Setting strain along [100] under uniaxial stress to reach a chosen transverse strain in NbMoSe4 (Cm)

This brief records a search for the strain along [100] under uniaxial stress that brings the transverse strain of NbMoSe4 (Cm) to −0.119 %, to within 0.010 %, using r2SCAN+D3(BJ) as implemented in VASP. The runs were restricted to -1.5, -0.75, +0.75 and +1.5 %, and no other settings can be evaluated.

The search begins at −1.5 %, which gives 0.138 %. At this stage the result is too high. It is known that a crystal that is stretched in one direction usually shrinks across it. The search therefore moves to −0.75 %, where the value is 0.054 %.

A straight line through the last two runs reaches the target at about +0.79 %. The nearest available setting, +0.75 %, gives −0.073 %. A linear estimate from the last two results places the target near +1.29 %. At +1.5 %, the closest setting available, the value is −0.121 %. This meets the target within the tolerance. The search concludes after four runs.